Biaxial strain in the (010) plane as a handle on the mean nearest-neighbour distance of BaSrTi2O6 (Cm)

Using MACE-MPA-0 in MACE 0.3.16, we vary the biaxial strain in the (010) plane for BaSrTi2O6 (Cm) until its mean nearest-neighbour distance comes to 2.058 Å, within 0.001 Å. Runs are possible only at the following settings: -1.6, -0.8, 0, +0.8 and +1.6 %.

Our first run is at 0 %. It yields 2.049 Å. The value is below the target. Since one run gives no direction, we try -0.8 % next, which gives 2.053 Å. From the last two runs, a linear estimate places the target at about -1.80 %. At -1.6 %, the nearest available setting, we obtain 2.058 Å. That is within the tolerance, which ends the search after three runs.